This section determines which biaxial strain in the (110) plane brings the density of NiPtSi (half-Heusler) to 11.19 g/cm³ within 0.03 g/cm³, using PBEsol in Quantum ESPRESSO. Calculations are available only at -3, -1.5, 0, +1.5 and +3 %.

Beginning at 0 %, the calculation returns 11.39 g/cm³. So far the value is too high. It is known that stretching a crystal usually lowers its density. The next run accordingly used +1.5 % and obtained 11.27 g/cm³. From a linear estimate through the last two points, the target lies at about +2.5 %. The next run therefore uses +3 % and gives 11.19 g/cm³. This lies within the tolerance, and the search ends after three runs.